Among 9 crystals of space group P-3m1, we look for one with a formation energy of -1.6488 eV/atom within 0.0600 eV/atom, calculating candidates one at a time with LDA in CP2K. The table lists the volume per atom of each candidate from previous calculations.

```
candidate  volume per atom (Å³)
Al2Ge2O5                  10.63
AlCo2Ge2                  12.79
CrTe2                     24.25
ZrTeSe                    26.34
Ga4GeTe7                  25.50
SiGe2                     21.00
Al2Co                     12.83
Sc2InN3                   11.38
Ga2Ge2O5                  11.34
```

For crystals of space group P-3m1, earlier results indicate that the formation energy is mostly higher where the volume per atom is larger. This guides the choice. The first candidate, AlCo2Ge2, gives -0.3275 eV/atom. Too high. The next candidate has a smaller volume per atom: Al2Ge2O5, at 10.63 Å³, gives -1.9984 eV/atom. A straight line through the last two points gives a volume per atom of about 11.08 Å³. We take Ga2Ge2O5, whose volume per atom of 11.34 Å³ is nearest among those left, and obtain -1.3889 eV/atom. The search stopped without a match. A volume per atom between 10.63 Å³ and 11.34 Å³ would be expected from the results and the guiding rule, but no candidate left to try falls in that range. The value closest to it was -1.3889 eV/atom, obtained for Ga2Ge2O5.